**Crystals that contain aluminium with a chosen Young's modulus**

Among 10 crystals that contain aluminium, one is wanted with a Young's modulus of 227.93 GPa, give or take 10.00 GPa. The Young's modulus comes from PET-MAD-S 1.6 calculations in UPET 0.3.1, run for one candidate at a time. Earlier calculations already give the formation energy for every candidate, as listed here.

| candidate | structure | formation energy (eV/atom) |
|---|---|---|
| AlN | rock salt | -1.49 |
| Al2In4As5N | Cm | -0.39 |
| Al3GaInP5 | R3m | -0.60 |
| Al3InSb2P2 | Cm | -0.38 |
| Al2GaAs2P | I-4m2 | -0.59 |
| Al3Ga3Bi2Sb3As | Cm | -0.20 |
| BaAlGe | P-6m2 | -0.59 |
| Sc3AlInN5 | Cm | -1.55 |
| Al3P2N | Imm2 | -0.85 |
| Al5Sb2As3 | Imm2 | -0.45 |

For crystals that contain aluminium, earlier results point to a simple pattern: the formation energy and the Young's modulus tend to move in opposite directions. A higher formation energy mostly means a lower Young's modulus, and the choice follows from that. The search starts with Al3GaInP5, which gives 109.55 GPa. The value falls short, so the search turns to Al3P2N, whose formation energy is lower at -0.85 eV/atom. Its result is 166.12 GPa. That is below the target. Next comes AlN, with a lower formation energy of -1.49 eV/atom, and it gives 468.78 GPa. After three runs, the search ends without a match. The results so far and the rule that guided the search point to a formation energy between -1.49 eV/atom and -0.85 eV/atom, but none of the untried candidates falls in that range. The closest result was that of Al3P2N, at 166.12 GPa.